Target: a mean nearest-neighbour distance of 2.1522 Å within 0.0300 Å. Candidates: 8 crystals of space group I4/mmm. Calculations: PET-OMAD-S, UPET 0.3.1, one at a time. Each candidate, with its mean atomic mass, which is already known:

```
candidate   mean atomic mass (u)
TaGa3                       97.5
YGaIn2N4                    55.5
Li2BC2                       9.7
NbW4                       165.7
BaC2                        53.8
HfNb2CN2                    67.4
Sc2TeO2                     49.9
Ba2Tl2CuO6                  76.6
```

Trend for crystals of space group I4/mmm from earlier results: higher mean atomic mass, mostly larger mean nearest-neighbour distance. The candidates are chosen accordingly.

1. First candidate: BaC2, with a mean nearest-neighbour distance of 1.8277 Å.
2. The result falls short of the target. Next: TaGa3, whose mean atomic mass is higher (97.5 u). Result: 2.6706 Å.
3. Estimate (straight line, last two results): mean atomic mass of 70.6 u. Remaining candidate closest to it: HfNb2CN2, 67.4 u. Result: 2.1808 Å.

This meets the target of 2.1522 Å, so the search ends with this crystal.